This section looks at the mean nearest-neighbour distance of WSeS (P6_3mc). We look for the shear strain between [1-100] and [11-20] where it equals 2.4447 Å, within 0.0007 Å. All runs use GFN1-xTB in tblite. Only the following settings are possible for the runs: 0, +1.5, +3 and +4.5 %.

We start at 0 %. The result is 2.4541 Å. The search started at one end of the range, and the result was too high. That leaves only the settings on one side. I chose +1.5 % for the next run. The result was 2.4491 Å. Fitting a straight line to the last two runs, we expect the target at about +2.8 %. We run at +3 %, as close as we can get. The result is 2.4443 Å. The target of 2.4447 Å is met at +3 %, with 2.4443 Å. In total we made three runs.